We want to know at which biaxial strain in the (001) plane the mean nearest-neighbour distance of GaAgSe2 (I-42d) reaches 2.501 Å, within 0.001 Å. We answer this with PBE calculations in GPAW. Runs are available at -3.6, -2.4, -1.2 and 0 % and at no other settings.

The search opens with a run at 0 %, which gives 2.517 Å. The value obtained so far is too high. Since stretching a crystal usually moves its atoms apart, the next run uses -1.2 %, which gives 2.511 Å. A straight line through the last two runs reaches the target at about -3.2 %. The nearest available setting is -3.6 %, which gives 2.501 Å. This is within the tolerance, so the search is complete.

For reference, the runs are listed below in the order in which they were made.

```
strain (%)  mean nearest-neighbour distance (Å)
0                                         2.517
-1.2                                      2.511
-3.6                                      2.501
```